At which pressure does the density of C5F4 (P2_1/c) come to 2.223 g/cm³, within 0.009 g/cm³? This question is addressed by rVV10 calculations performed with the unnamed plane-wave code. No settings other than 0, 0.5, 1 and 1.5 GPa were included in the calculations.

An initial run at 0 GPa yields 2.094 g/cm³.

The present value is too low. Because pressure raises the density, the appropriate next setting is 0.5 GPa, and this yields 2.165 g/cm³.

The last two runs, joined by a straight line, indicate a setting of about 0.91 GPa. The nearest available choice is 1 GPa, returning 2.224 g/cm³.

This value meets the target within the tolerance, and no further calculations are required.